The question was which of 11 films with (001) faces that contain tungsten had a surface energy of 2.8 J/m², within 0.1 J/m². The surface energy was calculated for one candidate at a time with PBE in VASP. Values of the mean nearest-neighbour distance for all candidates came from earlier calculations and are shown below.

```
candidate,crystal structure,film,mean nearest-neighbour distance (Å)
NiWO4(001),P2/c,9.9 Å,1.8649
W3Mo2Si10(001),Fmmm,11.4 Å,2.5502
WMo2(001),Fmmm,13.4 Å,2.6934
ZnWO4(001),P2/c,7.5 Å,1.8461
W2Mo(001),Fmmm,13.5 Å,2.6993
TiWO4(001),P2/c,4.9 Å,1.8804
WO2(001),P4_2/mnm,4.1 Å,1.9628
WPbO4(001),I4_1/a,12.2 Å,1.9315
TaNbW2(001),C2/c,4.6 Å,2.6084
MgWO4(001),P2/c,10.0 Å,1.8516
HfWO4(001),P2_1,10.4 Å,2.0229
```

Among films with (001) faces that contain tungsten, earlier results had shown that a larger mean nearest-neighbour distance was mostly accompanied by a higher surface energy. I used this to choose the next candidate.

For the first candidate, NiWO4(001), the calculation gave a surface energy of 1.1 J/m². This was too low, so a crystal with a larger mean nearest-neighbour distance was tried next: W3Mo2Si10(001), with a mean nearest-neighbour distance of 2.5502 Å. It gave 2.3 J/m². The result was too low. A candidate with a larger mean nearest-neighbour distance was therefore chosen, W2Mo(001) at 2.6993 Å, and it gave 3.2 J/m². A straight line through the last two results gave about 2.6330 Å for the mean nearest-neighbour distance at the target. The candidate left closest to this was TaNbW2(001), at 2.6084 Å, and it gave 2.8 J/m². With this result the crystal being looked for had been found, after four runs.